Crystals of three elements: selection of a candidate by effective hole mass

Among 11 crystals of three elements, one with an effective hole mass within 0.100 mₑ of 0.507 mₑ is sought. Calculations are performed with rSCAN in VASP for a single candidate at a time. All structures were first relaxed using PBE, and the present calculations were performed on these relaxed structures.

Earlier calculations provide the minimum direct gap for every candidate, as given in the following table.

| candidate | minimum direct gap (eV) |
|---|---|
| YScO3 (P3m1) | 4.36 |
| ZnSiN2 (Pna2_1) | 3.97 |
| In2SiO5 (Pnma) | 2.73 |
| Al2SbAs (R3m) | 0.78 |
| Mg3ZnO4 (Imm2) | 3.27 |
| AlGa3O6 (Cm) | 3.10 |
| LiCuCl2 (P4/mmm) | 2.24 |
| Al3InP4 (P3m1) | 2.07 |
| ZnGeN2 (Pna2_1) | 2.05 |
| Al5Sb4P (R3m) | 0.52 |
| HfTiO4 (I-4m2) | 2.81 |

The choice of candidates is guided by earlier results for crystals of three elements, in which a larger minimum direct gap mostly accompanies a larger effective hole mass. The first candidate is Al5Sb4P, with a calculated effective hole mass of 0.216 mₑ. This is too low, so a crystal with a larger minimum direct gap is taken next. The choice is Al2SbAs, with a minimum direct gap of 0.78 eV, and it gives 0.212 mₑ. The value obtained for Al2SbAs runs counter to the rule of thumb and lies further from the target. Other influences besides the minimum direct gap are thus at work, and the search goes on. As the result falls short of the target, the next candidate should have a larger minimum direct gap. ZnGeN2, at 2.05 eV, is chosen and yields 0.480 mₑ. The calculation for ZnGeN2 gives 0.480 mₑ, which meets the target. The search thus ends after three runs.